The task is to find the biaxial strain in the (001) plane at which the band gap of BaTiO3 (Amm2) reaches 2.072 eV, to within 0.006 eV. Calculations with PBEsol in VASP 6.6.1 are used to answer it. Calculations can only be run at the following settings: -2.4, -1.2, 0, +1.2 and +2.4 %.

Starting at 0 %, the value obtained is 2.098 eV. The value is above the target. With only one point the direction is unknown, so we tried -2.4 %, which gives 2.034 eV. A straight line through the last two runs reaches the target at about -1.0 %. The nearest available setting is -1.2 %, which gives 2.073 eV. This is within tolerance of the target, so the search ends after three runs.

All calculations referred to above are set out below in the order performed.

```
strain (%)  band gap (eV)
0                   2.098
-2.4                2.034
-1.2                2.073
```